Using PBEsol in FLEUR MaX-R8.1, we went through 8 crystals that contain iridium one candidate at a time, looking for one with a net spin moment per atom of 0.69 μB, within 0.02 μB. Before the calculations reported here, each structure was relaxed with r2SCAN. The density of states near the Fermi level of each candidate is known from earlier calculations and is listed below.

| candidate | DOS within 0.2 eV of the Fermi level (states/eV per atom) |
|---|---|
| CoNiCuIr (P3m1) | 1.1 |
| MnGa4Ir3 (Im-3m) | 0.6 |
| CoCuAgIr (P3m1) | 0.9 |
| CoCuRhIr (P3m1) | 1.0 |
| Al4CoPtIr2 (Cmmm) | 0.4 |
| Fe2IrSn (F-43m) | 0.6 |
| AlCoCuIr (P3m1) | 0.9 |
| Ga4CoIr3 (Im-3m) | 0.4 |

Among crystals that contain iridium, a higher density of states near the Fermi level has mostly gone together with a larger net spin moment per atom in earlier results. This trend guides which candidate we try next.

For MnGa4Ir3, the first candidate, we obtain 0.14 μB. The value lies below the target, so we move to CoCuRhIr, whose higher density of states near the Fermi level of 1.0 states/eV per atom should help. It gives 0.69 μB. This is within the tolerance of the target value, so this crystal is the one we were looking for, found after two runs.